### LiInO (P4/mmm) and the pressure needed for a target change in volume per atom

To find where the change in volume per atom of LiInO (P4/mmm) comes to -9.2 %, within 0.3 %, we vary the pressure and calculate each setting with LDA in SIESTA. We can compute the crystal only at 2.5, 5, 7.5 and 10 GPa.

The first run, at 7.5 GPa, gives -7.5 %.
Too high. To find the direction, we add a run at 2.5 GPa and obtain -2.9 %.
Drawing a straight line through the two latest points puts the target near 9.3 GPa. At 10 GPa, the nearest setting we can use, the value is -9.4 %.
This one is within the tolerance, and the search finishes.